### Selecting from crystals that contain selenium by formation energy

Which of 11 crystals that contain selenium has a formation energy of -0.40 eV/atom, within 0.01 eV/atom? We calculate the formation energy for one candidate at a time, with PBE+D3(BJ) in SIESTA.

For each candidate, earlier calculations provide the mean nearest-neighbour distance. We list these values below.

```json
[
  {"candidate": "AlCuSe2 (I-42d)", "mean nearest-neighbour distance (Å)": 2.4192},
  {"candidate": "Al3In3Se4S2 (Cm)", "mean nearest-neighbour distance (Å)": 2.5078},
  {"candidate": "Ga8TeSe6S (Cm)", "mean nearest-neighbour distance (Å)": 2.4681},
  {"candidate": "Mg2Hg2Te3Se (Pm)", "mean nearest-neighbour distance (Å)": 2.6886},
  {"candidate": "Zn4SeS3 (P3m1)", "mean nearest-neighbour distance (Å)": 2.3357},
  {"candidate": "ZnGa2Se4 (Aem2)", "mean nearest-neighbour distance (Å)": 2.4405},
  {"candidate": "Hg8Te6SeS (Amm2)", "mean nearest-neighbour distance (Å)": 2.6831},
  {"candidate": "In4Te2SeS (P3m1)", "mean nearest-neighbour distance (Å)": 2.7488},
  {"candidate": "BiSbSe3 (R3m)", "mean nearest-neighbour distance (Å)": 2.8927},
  {"candidate": "Cd3TeSeS (Cm)", "mean nearest-neighbour distance (Å)": 2.6154},
  {"candidate": "MgZnCd2Se4 (P1)", "mean nearest-neighbour distance (Å)": 2.5522}
]
```

Earlier results for crystals that contain selenium show that those with a larger mean nearest-neighbour distance mostly have a higher formation energy. We use this to guide the choice. We start with Zn4SeS3. The result is -0.86 eV/atom. Too low. In4Te2SeS has a larger mean nearest-neighbour distance, 2.7488 Å. Its result is -0.40 eV/atom. This crystal meets the target. No further calculation is needed.